## Finding the biaxial strain in its plane that gives ZrTiSnSe6 (single layer) a chosen electron affinity

The aim is to find the biaxial strain in its plane that brings the electron affinity of ZrTiSnSe6 (single layer) to 5.43 eV, to within 0.01 eV. Each run is a calculation with PBE in GPAW. The geometries come from an earlier relaxation with r2SCAN. Calculations are available only at -1.2, 0, +1.2 and +2.4 %.

The first run, at 0 %, gives 5.39 eV.

Too low so far. A second run at +1.2 % is needed to see which way to go, and it gives 5.41 eV.

On a straight line through the last two runs, the target falls at roughly +2.4 %. The next run is therefore at +2.4 %, which gives 5.44 eV.

That is close enough to the target of 5.43 eV, and the search stops here.

The runs are listed here in the order in which they were made.

```json
[
  {"strain (%)": 0, "electron affinity (eV)": 5.39},
  {"strain (%)": 1.2, "electron affinity (eV)": 5.41},
  {"strain (%)": 2.4, "electron affinity (eV)": 5.44}
]
```